**Screening crystals that contain selenium for a specified band gap**

Aim: to find which of 8 crystals that contain selenium has a band gap of 1.67 eV, within 0.07 eV. The band gap is calculated with LDA in FLEUR, one candidate at a time. Before these calculations, all structures were relaxed with PBEsol. Below is the known mean atomic mass of every candidate.

| candidate | structure | mean atomic mass (u) |
|---|---|---|
| ZrZnCuAgSe4 | I-4 | 80.5 |
| MgSe | rock salt | 51.6 |
| Cd2HgTe2Se | I-4m2 | 126.6 |
| In2TeSe | P4/mmm | 109.1 |
| MgSe | zinc blende | 51.6 |
| Pb3SeS2 | P-3m1 | 127.4 |
| MgZnCd2Se4 | P3m1 | 78.8 |
| PbSe | rock salt | 143.1 |

Earlier work on crystals that contain selenium shows that a higher mean atomic mass is mostly found together with a smaller band gap, and this is used to direct the search.

Candidate 1: In2TeSe. Result: 0.00 eV. This is too low, so a crystal with a lower mean atomic mass is taken next: MgSe (rock salt), with 51.6 u. It gives 1.66 eV. The result matches the target of 1.67 eV, so this crystal is the one looked for, found after two runs.